Following the density of states near the Fermi level of TiCoMo (Ima2) as the biaxial strain in the (100) plane changes, up to the target value

We want the biaxial strain in the (100) plane at which TiCoMo (Ima2) has a density of states near the Fermi level of 1.09 states/eV per atom, give or take 0.01 states/eV per atom. To find it we run PBEsol calculations with the unnamed code. What we have to work with is a fixed set of settings, namely -1.2, 0, +1.2 and +2.4 %.

Our opening run at +1.2 % yields 1.06 states/eV per atom.

The value falls short, and with only one point we don't know which way to go. A second run at 0 % gives 1.03 states/eV per atom.

Following a straight line through the last two results lands us near +2.4 %. Running at the closest setting, +2.4 %, we get 1.09 states/eV per atom.

This lands close enough to 1.09 states/eV per atom, so we are done after three runs.